# Thickness of a film with (10-11) faces as a control on the surface energy of ZnGeO3 (R-3)

The task: find the thickness of a film with (10-11) faces at which ZnGeO3 (R-3) has a surface energy of 1.801 J/m², within 0.005 J/m². We calculate with r2SCAN+D3(BJ) in the unnamed plane-wave code. We treat the settings as a discrete list: 4.1, 8.2, 12.4 and 16.5 Å. A run at any value outside this list is not possible.

We start with 12.4 Å and obtain 1.790 J/m². We fall short of the target, but one point does not tell us which way to move. A second run at 8.2 Å gives 1.776 J/m². This step takes us further from the target, so we try 16.5 Å on the opposite side. It gives 1.803 J/m². This is within the tolerance, so the search stops here.